Searching crystals of space group C2/m that contain oxygen for a chosen minimum direct gap

There are 11 crystals of space group C2/m that contain oxygen to choose from, and the one wanted has a minimum direct gap of 4.730 eV, to within 0.100 eV. Its minimum direct gap is found by calculations with PBE in VASP, done for one candidate after another. For the relaxation of the crystal structures, PBEsol was used, a different method from the one behind these values.

For every candidate, the mean atomic mass is already available, as shown below.

| candidate | mean atomic mass (u) |
|---|---|
| Mg2As2O7 | 28.22 |
| Sr2CdTeO6 | 51.12 |
| Sr2CaTeO6 | 43.89 |
| Pb2OF5 | 65.67 |
| ScIn2Cu3O6 | 46.77 |
| Mg2P2O7 | 20.23 |
| CaV2O6 | 26.44 |
| Sc2Si2O7 | 23.46 |
| MgZnO2 | 30.42 |
| MgSiO3 | 20.08 |
| Al2O3 | 20.39 |

Earlier results for crystals of space group C2/m that contain oxygen show that those with a higher mean atomic mass mostly have a lower value of the minimum direct gap. This was used to guide the choice of candidates.

The search starts with Sc2Si2O7, which gives 4.611 eV.

This is too low, so the next candidate has a lower mean atomic mass: Al2O3, with 20.39 u. It gives 4.830 eV.

With this value inside the tolerance, this crystal is the one that was looked for.